Searching over the strain along [0001] under uniaxial stress for a wanted uniaxial stress of ZnHgSe2 (P3m1)

At which strain along [0001] under uniaxial stress does the uniaxial stress of ZnHgSe2 (P3m1) reach -0.597 GPa, within 0.100 GPa? We answer this with calculations using Stillinger-Weber in LAMMPS. Only a fixed set of settings is available. These are -2, -1, +1 and +2 %.

We start at +2 %. The result is 1.327 GPa. Our value is too high. It is known that more stretching needs more tensile stress. This points to +1 % as the next setting. With +1 %, the value is 0.649 GPa. A linear estimate from the last two runs points to about -0.8 %. We take the nearest setting, -1 %. The result is -0.639 GPa. The tolerance is met. The search took three runs in total.

All runs just described are gathered in the table below. Read it from top to bottom to follow the order of the work.

```
strain (%)  uniaxial stress (GPa)
2                           1.327
1                           0.649
-1                         -0.639
```